Sought is the biaxial strain in the (010) plane at which WMo3Te8 (Pmm2) has a minimum direct gap of 0.86 eV, within 0.01 eV. Calculations with PBE in GPAW 26.7.0 are used. Relaxation of the crystal structures had been carried out with rev-vdW-DF2 in advance. The settings available for runs are limited to -1.6, -0.8, 0, +0.8 and +1.6 %.

The calculation at 0 % yields 0.80 eV. This is too low, and the direction is not yet known, so a second run is made at +0.8 %. It gives 0.84 eV. Since the target has not yet been reached in this direction, +1.6 % is taken next, with the result 0.86 eV. With this, 0.86 eV is matched within the tolerance after three runs, and the search is closed.